### Reaching a target mean nearest-neighbour distance in MgCdTe2 (P3m1) by adjusting the biaxial strain in the (0001) plane

This section asks what biaxial strain in the (0001) plane brings the mean nearest-neighbour distance of MgCdTe2 (P3m1) to 2.814 Å. A tolerance of 0.001 Å applies, and the calculations use PET-MAD-S 1.6 in UPET 0.3.1. Calculations are available only at -1.5, -0.75, 0, +0.75 and +1.5 %.

A first run at -1.5 % gives 2.794 Å. So far the value is too low. The relevant fact is that stretching a crystal usually moves its atoms apart. Accordingly, -0.75 % is tried next. Its result is 2.801 Å. The last two runs define a straight line that meets the target at roughly +0.64 %. The setting +0.75 % lies closest to this. It gives 2.814 Å. This meets the target of 2.814 Å within the tolerance. Three runs were needed in total.

The following table summarizes every run in chronological order.

```json
[
  {"strain (%)": -1.5, "mean nearest-neighbour distance (Å)": 2.794},
  {"strain (%)": -0.75, "mean nearest-neighbour distance (Å)": 2.801},
  {"strain (%)": 0.75, "mean nearest-neighbour distance (Å)": 2.814}
]
```